The question here is which of 11 crystals that contain zinc has an effective electron mass of 0.10 mₑ, within 0.01 mₑ. The effective electron mass is calculated for one candidate at a time with PBEsol+D3(BJ) in SIESTA 5.4.2. For each candidate, the minimum direct gap is already known from earlier calculations and is given in the following table.

<table>
<tr><th>candidate</th><th>structure</th><th>minimum direct gap (eV)</th></tr>
<tr><td>Zn3Pb3Te5S</td><td>P3m1</td><td>1.22</td></tr>
<tr><td>Zn2Al3InO8</td><td>Cm</td><td>2.31</td></tr>
<tr><td>Mg3Zn3Te5S</td><td>P3m1</td><td>1.43</td></tr>
<tr><td>Zn2CdHgS4</td><td>P3m1</td><td>0.80</td></tr>
<tr><td>ZnSnO2</td><td>P2_1/m</td><td>1.51</td></tr>
<tr><td>ZnCdCl4</td><td>C2/m</td><td>3.94</td></tr>
<tr><td>Mg5ZnO6</td><td>Cmmm</td><td>3.93</td></tr>
<tr><td>ZnHgS2</td><td>Cm</td><td>0.71</td></tr>
<tr><td>Zn3TeS2</td><td>P3m1</td><td>0.37</td></tr>
<tr><td>Zn2HgSeS2</td><td>Cm</td><td>0.98</td></tr>
<tr><td>MgZnSe2</td><td>P3m1</td><td>1.82</td></tr>
</table>

Among crystals that contain zinc, a larger minimum direct gap has mostly gone with a larger effective electron mass in earlier results, and the choice of candidates follows this.

For Zn2CdHgS4, the first candidate, the effective electron mass comes out as 0.12 mₑ. Next comes ZnHgS2, chosen for its smaller minimum direct gap of 0.71 eV because the last result was too high, and it yields 0.09 mₑ. Here the tolerance is met, and this crystal is the one that was looked for.